Search for the biaxial strain in the (10-10) plane that brings the density of SiGe (P-6m2) to 3.89 g/cm³, within 0.01 g/cm³. The values are calculated with PBE in CP2K 2026.2. Runs can be made only at -1.5, -1, -0.5 and 0 %. Settings in between cannot be run.

The first run is at 0 %. It gives 3.79 g/cm³. Because stretching a crystal usually lowers its density and the current value is too low, the next setting to try is -0.5 %. This yields 3.82 g/cm³. From the last two runs, a straight line puts the target at about -1.67 %. At -1.5 % the value is 3.89 g/cm³. That meets the tolerance, and the search stops after three runs.